## Searching crystals of space group R-3 that contain sulfur for a given band gap

This search goes through 10 crystals of space group R-3 that contain sulfur for a band gap of 0.755 eV, within 0.060 eV. PBEsol calculations in GPAW 26.7.0 treat one candidate at a time.

Each candidate's volume per atom is already known from earlier calculations, as listed below.

```
candidate  volume per atom (Å³)
InCu6AuS4                  16.0
MgTiS3                     18.7
CaMo6S8                    17.8
Li2NbOsS6                  17.2
LiNbS3                     19.0
Mo6SbS8                    17.7
BaMo6S8                    18.9
Cr2S3                      15.7
Li3SbS3                    19.8
AlInS3                     19.4
```

For crystals of space group R-3 that contain sulfur, earlier results link a larger volume per atom to a larger band gap in most cases, which helps pick the next candidate. The search starts with Cr2S3, which gives 0.248 eV. The result falls short of the target, so a crystal with a larger volume per atom follows. Li2NbOsS6, with 17.2 Å³, gives 0.000 eV. Li2NbOsS6 goes against the rule of thumb: its result lies further from the target. The volume per atom alone does not decide. The search goes on. Since the value is too low, MgTiS3 is tried next for its larger volume per atom of 18.7 Å³. It gives 0.769 eV. This crystal meets the target of 0.755 eV, and the search ends after three runs.